## Screening crystals of space group R3c by shear modulus

The question is which of 13 crystals of space group R3c has a shear modulus of 66.7 GPa, within 3.0 GPa. We calculate the shear modulus one candidate at a time, with PET-OMat-S in UPET.

The table below gives the volume per atom of the candidates, as found in earlier calculations.

```json
[
  {"candidate": "K3NbSe4", "volume per atom (Å³)": 34.0},
  {"candidate": "LiTaO3", "volume per atom (Å³)": 10.8},
  {"candidate": "MnSnO3", "volume per atom (Å³)": 12.3},
  {"candidate": "MnPtO3", "volume per atom (Å³)": 11.5},
  {"candidate": "CoRuO3", "volume per atom (Å³)": 10.5},
  {"candidate": "NaNbO3", "volume per atom (Å³)": 12.6},
  {"candidate": "TiAlO3", "volume per atom (Å³)": 9.8},
  {"candidate": "Cu3PS3", "volume per atom (Å³)": 17.7},
  {"candidate": "Au3PS3", "volume per atom (Å³)": 22.3},
  {"candidate": "AlBiO3", "volume per atom (Å³)": 11.4},
  {"candidate": "AlGaS3", "volume per atom (Å³)": 18.1},
  {"candidate": "Ag3BiS3", "volume per atom (Å³)": 23.7},
  {"candidate": "ZrMnO3", "volume per atom (Å³)": 12.5}
]
```

Among crystals of space group R3c, a larger volume per atom has mostly gone with a lower shear modulus in earlier results. We use this to decide which candidate to try.

The search begins with Cu3PS3, whose shear modulus turns out to be 20.8 GPa. We are below the target, so we move to a smaller volume per atom and take TiAlO3 (9.8 Å³). The result is 88.0 GPa. From a linear estimate based on the last two results, the target lies at a volume per atom of about 12.3 Å³. The nearest remaining candidate, MnSnO3 with 12.3 Å³, gives 70.2 GPa. A straight line through the last two results puts the target at a volume per atom of about 12.8 Å³. Of the remaining candidates, NaNbO3 comes nearest (12.6 Å³), and it gives 43.8 GPa. The value falls short, so we go to ZrMnO3, whose volume per atom of 12.5 Å³ is smaller. We obtain 65.0 GPa. That matches the target of 66.7 GPa, so this crystal is the one sought.